Target bulk modulus in crystals that contain copper

The target is a bulk modulus of 146.2 GPa, within 4.0 GPa. The candidates are 13 crystals that contain copper. They are calculated one after the other with PET-OMat-S in UPET 0.3.1.

The table lists the volume per atom of each candidate from earlier calculations.

| candidate | structure | volume per atom (Å³) |
|---|---|---|
| Cu3Pd3Sn2 | R3m | 15.6 |
| Al2NiCu5 | R-3m | 12.2 |
| In3Ni2Cu | Cmmm | 18.0 |
| Al4Ni3Cu2Ir | P3m1 | 13.9 |
| Cr3CuN | Pm-3m | 10.8 |
| CuPSe | Pnma | 19.8 |
| In3CoCu | P3m1 | 18.7 |
| TiCuSn2O6 | R3 | 12.7 |
| In2Cu2SeS3 | C2 | 22.6 |
| In4CoCu7 | P-3m1 | 14.9 |
| TaCu2AgTe2S2 | P2 | 26.0 |
| Ti2CuAg | P4mm | 15.7 |
| CoCuSe2 | P3m1 | 20.1 |

Earlier results for crystals that contain copper show that a larger volume per atom mostly goes with a lower bulk modulus. This guides the choice among these candidates.

In3CoCu is calculated first and gives 82.7 GPa. Too low. Next comes Al2NiCu5, whose volume per atom is smaller at 12.2 Å³. Its result is 141.5 GPa. The last two results, joined by a straight line, suggest a volume per atom of about 11.7 Å³. Next is Cr3CuN, whose volume per atom of 10.8 Å³ comes nearest. It gives 192.5 GPa. The search ends without a match. The results so far and the search rule place the wanted volume per atom between 10.8 Å³ and 12.2 Å³. None of the untried candidates falls in that range. The closest result was 141.5 GPa, for Al2NiCu5.